# Crystals that contain vanadium screened for density

Among 9 crystals that contain vanadium, I searched for one with a density of 11.43 g/cm³, within 0.30 g/cm³. The calculations used PBE in VASP 6.6.1, one candidate per run. Below is the mean atomic mass of each candidate, known before the search.

| candidate | mean atomic mass (u) |
|---|---|
| TiTa2VO8 (Imm2) | 49 |
| HfVW (Imma) | 138 |
| TiVCo2 (Pmm2) | 54 |
| TiTaVC2 (R3m) | 61 |
| Sr2ScVO6 (P4/mmm) | 37 |
| VCrP2 (Imm2) | 41 |
| Ti2VCN2 (P3m1) | 31 |
| Ta4V3C7 (R-3m) | 69 |
| VO2 (I4_1/amd) | 28 |

I went by a trend seen in earlier results for crystals that contain vanadium. Those with a higher mean atomic mass mostly have a higher density.

Ti2VCN2 came first. Its density is 5.47 g/cm³. The value is too low. Next came Ta4V3C7, with a higher mean atomic mass of 69 u. That gives 11.03 g/cm³. Too low, so I picked HfVW, whose mean atomic mass is higher at 138 u. Its result is 13.22 g/cm³. I stopped the search after three runs without a match. We were aiming for 11.43 g/cm³. The results and the search rule put the wanted mean atomic mass between 69 u and 138 u. No candidate left untried has a mean atomic mass in that window. The closest was Ta4V3C7, with 11.03 g/cm³.